Searching among crystals that contain silicon for a target effective hole mass

The aim is to find which of 11 crystals that contain silicon has an effective hole mass of 0.31 mₑ within 0.06 mₑ. Calculations with WC in GPAW 26.7.0 treat the candidates one after the other. We relax all crystal structures with r2SCAN before these calculations.

The table below gives the band gap of every candidate from earlier calculations.

| candidate | structure | band gap (eV) |
|---|---|---|
| SiGeSn2O8 | C2/m | 1.49 |
| SiGe2SnO8 | P-1 | 1.63 |
| Si2GeSnO8 | Immm | 2.54 |
| MgSiAsP | I2_12_12_1 | 1.15 |
| SiGeO4 | P2_1/c | 2.87 |
| Si13Ge | Cm | 0.47 |
| Si5SnC6 | R3 | 2.27 |
| Si9Pb | I-4 | 0.41 |
| TiSi2SnO8 | P3m1 | 3.51 |
| Si3N4 | P6_3/m | 4.21 |
| Si2N2O | Cmc2_1 | 5.09 |

Earlier results for crystals that contain silicon show that those with a larger band gap mostly have a larger effective hole mass, and this guides the choice of candidates.

The search begins with Si13Ge, which yields 0.21 mₑ.

The result lies below the target, which points to MgSiAsP with its larger band gap of 1.15 eV. It yields 0.28 mₑ.

With this result inside the tolerance, the search identifies this crystal and concludes after two runs.